Aim: among 10 crystals that contain niobium, find one with a density of states near the Fermi level of 1.13 states/eV per atom (tolerance 0.03 states/eV per atom). Each candidate is calculated in turn with r2SCAN, using GPAW 26.7.0. Volume per atom for each candidate, from earlier calculations:

```
candidate           volume per atom (Å³)
NbCrGe (P3m1)                      15.74
NbC (Pm-3m)                        13.88
Ta2Nb4CN2 (C2)                     13.56
NbGa3 (I4/mmm)                     15.67
BaSrNb2O6 (P4/mmm)                 13.44
Nb3Ga (Cu3Au type)                 17.16
NbRh (Pmma)                        15.82
TiNbAlC (P-6m2)                    14.21
TaNbP2 (Pmmn)                      16.21
NbB2 (P6/mmm)                       9.22
```

For crystals that contain niobium, a larger volume per atom has mostly gone with a higher density of states near the Fermi level in earlier results. This guides the choice here.

For NbCrGe, taken first, the calculated density of states near the Fermi level is 0.62 states/eV per atom.

Going to a larger volume per atom because the value is too low: Nb3Ga, volume per atom 17.16 Å³, result 1.12 states/eV per atom.

This crystal meets the target of 1.13 states/eV per atom. Search ended after two runs.